Which of 11 crystals that contain germanium has a band gap of 2.8 eV, within 0.2 eV? To answer this, the band gap is calculated for one candidate at a time with PBE+D3(BJ) in GPAW. All crystal structures were relaxed beforehand with PBEsol. Each candidate is listed below together with its mean atomic mass, which is already known.

| candidate | mean atomic mass (u) |
|---|---|
| Ge3Sn (R3m) | 84.15 |
| GeSnO4 (P2_1/m) | 42.56 |
| SiGe5N8 (R-3m) | 35.95 |
| Ge4SnC (Cm) | 70.21 |
| Mg2GeH2O5 (Imm2) | 20.33 |
| Si2GeC (P-4m2) | 35.20 |
| MgGeO3 (R-3c) | 28.99 |
| Ge3Sn4Pb (Pm) | 112.49 |
| Ge3N4 (P6_3/m) | 39.13 |
| Ge2SiN4 (Cc) | 32.77 |
| Si5GeN8 (Pm) | 23.22 |

In earlier results for crystals that contain germanium, a smaller band gap was mostly found where the mean atomic mass was higher. This relation, limited to crystals that contain germanium, is used to select candidates.

First, Mg2GeH2O5 is calculated, giving a band gap of 3.8 eV. The result is above the target, which points to a crystal with a higher mean atomic mass. Ge3N4, whose mean atomic mass is 39.13 u, gives 2.2 eV. On a straight line through the two latest results, the target corresponds to a mean atomic mass of about 32.08 u. Among the remaining candidates Ge2SiN4 is nearest, with 32.77 u. Its value is 2.7 eV. This crystal matches the target within the tolerance and is the one sought.